This workflow looks for the biaxial strain in the (010) plane that brings the density of GeSnO4 (Pmn2_1) to 6.280 g/cm³, allowing a deviation of 0.008 g/cm³, and answers the question with PBE calculations in VASP. No runs can be made between the listed settings, which are -1, 0, +1 and +2 %.

At 0 %, the starting point, the result is 6.335 g/cm³. The latest result is too high. The next setting is taken from the side indicated by the fact that stretching a crystal usually lowers its density, so the search proceeds to +2 %, where the value is 6.231 g/cm³. A straight line through the last two runs reaches the target at about +1.1 %. The nearest available setting is +1 %, which gives 6.282 g/cm³. The value is close enough to the target, and the workflow ends the search at this point.